At which biaxial strain in the (001) plane does the volume per atom of Si2GeSnO8 (Cmm2) reach 9.03 Å³, within 0.03 Å³? We answer this with calculations using PBEsol in Quantum ESPRESSO 7.5. For this question, the set of allowed settings is fixed: -3, -2, -1 and 0 %.

Run 1 is at 0 % and gives 9.24 Å³. At this point the result is too high. It is known that stretching a crystal usually gives it more volume. Applying this, the next setting is -2 %, and the run gives 8.98 Å³. The target is between what -2 % and 0 % give. The next setting, -1 %, lies between them and gives 9.11 Å³. The target of 9.03 Å³ lies between the results of -2 % and -1 %. These two settings are neighbours, so there is nothing left to try between them, and neither result is within the tolerance. The closer result belongs to -2 %, at 8.98 Å³. By linear interpolation, the target would be reached at about -1.6 %.